# A hunt through crystals of the CdI2 type for a given volume per atom

Can one of 8 crystals of the CdI2 type reach a volume per atom of 10.9 Å³? A match within 0.6 Å³ counts. We test candidates one after another with SCAN+rVV10, run in VASP 6.6.1.

The mean atomic mass of every candidate is already known. The table lists it.

```
candidate,mean atomic mass (u)
ZrS2,51.8
PtO2,75.7
PtS2,86.4
NiO2,30.2
HfS2,80.9
VTe2,102.0
SiTe2,94.4
PdO2,46.1
```

The choice follows a trend seen in earlier results for crystals of the CdI2 type. In these crystals, the volume per atom mostly rises with the mean atomic mass. A higher mean atomic mass usually means a larger volume per atom. The search begins with ZrS2. The calculation gives 22.9 Å³. To bring the value down, we need a lower mean atomic mass. NiO2 has 30.2 u and gives 9.7 Å³. Too low. PdO2 has a higher mean atomic mass, namely 46.1 u, so it comes next. It gives 11.1 Å³. That matches the target of 10.9 Å³. The search ends here, after three runs.